### Solution: choosing the strain along [001] under uniaxial stress that gives Al2Ga2GeO8 (Cm) its wanted mean nearest-neighbour distance

The task is to find the strain along [001] under uniaxial stress at which Al2Ga2GeO8 (Cm) has a mean nearest-neighbour distance of 1.846 Å, within 0.001 Å. The runs use SevenNet-l3i5 in SevenNet. At settings other than -2, -1, 0, +1 and +2 %, no runs are possible.

A first calculation at 0 % yields 1.844 Å.

So far the result is too low, and stretching a crystal usually moves its atoms apart. This points to +1 % as the next setting. It gives 1.846 Å. That result is close enough to the target of 1.846 Å, and the search stops after two runs.